# The density of crystals that contain strontium and the search for a target value

A density of 6.924 g/cm³ is wanted, within 0.100 g/cm³. The candidates are 9 crystals that contain strontium. Each is calculated in turn, with MACE-MPA-0 in MACE 0.3.16. The table below gives the known mean atomic mass of every candidate.

```json
[
  {"candidate": "SrIr2", "structure": "cubic Laves", "mean atomic mass (u)": 157.35},
  {"candidate": "Sr4ScNbO8", "structure": "C2/m", "mean atomic mass (u)": 44.02},
  {"candidate": "Sr2TaInO6", "structure": "C2/m", "mean atomic mass (u)": 56.70},
  {"candidate": "BaSrHfNbO6", "structure": "F-43m", "mean atomic mass (u)": 59.23},
  {"candidate": "Sr2NiMoO6", "structure": "I4/m", "mean atomic mass (u)": 42.59},
  {"candidate": "SrMgO2", "structure": "Pnma", "mean atomic mass (u)": 35.98},
  {"candidate": "Sr3ZrSn2O9", "structure": "Pmm2", "mean atomic mass (u)": 49.03},
  {"candidate": "Sr6SnPbO2", "structure": "Fm-3m", "mean atomic mass (u)": 88.36},
  {"candidate": "BaSrHf2O6", "structure": "Imm2", "mean atomic mass (u)": 67.79}
]
```

The choice is guided by earlier results for crystals that contain strontium. In these, a higher mean atomic mass mostly went with a higher density.

The first candidate is Sr3ZrSn2O9. Its density comes out as 5.739 g/cm³. The value is too low. The next candidate, BaSrHfNbO6, has a higher mean atomic mass (59.23 u). For it, 6.878 g/cm³ is obtained. The crystal sought has therefore been found.